### The density of Ta3W2C5 (R-3m) as a function of pressure

I sought the pressure at which the density of Ta3W2C5 (R-3m) comes to 15.002 g/cm³ with a tolerance of 0.020 g/cm³, running MACE-MPA-0 calculations in MACE at several settings. Calculations are available only at the following settings: 0, 2, 4 and 6 GPa.

At 2 GPa, the starting point, the result is 14.883 g/cm³. The value so far is too low. Since pressure raises the density, I move to 4 GPa, which gives 14.959 g/cm³. On a linear estimate from the last two runs, the target lies at about 5.1 GPa. The next run was therefore at 6 GPa, which is as close as the settings allow, and it gives 15.034 g/cm³. The search ends without a setting that satisfies the tolerance. I find the target of 15.002 g/cm³ enclosed by the results of the neighbouring settings 4 GPa and 6 GPa, yet both miss it by too much. The closest result is 15.034 g/cm³, for 6 GPa. Interpolating linearly between the two, I estimate that the target would be reached at about 5.1 GPa.